This entry documents a search for the share of O replaced by N at which HfSn3O8 (C2/m) attains a lattice parameter c of 4.857 Å (tolerance 0.002 Å), using PBE in the unnamed code. The search is restricted to the computed settings, namely 0, 4.17, 6.25 and 12.5 %.

At 4.17 %, the initial calculation yields 4.852 Å.

The value is too low, and a single point does not indicate the direction of change. A second run at 12.5 % gives 4.872 Å.

On a straight line through the last two results, the target lies at approximately 6.3 %. At 6.25 %, the closest available setting, the value is 4.857 Å.

The search therefore ends, having required three runs in total.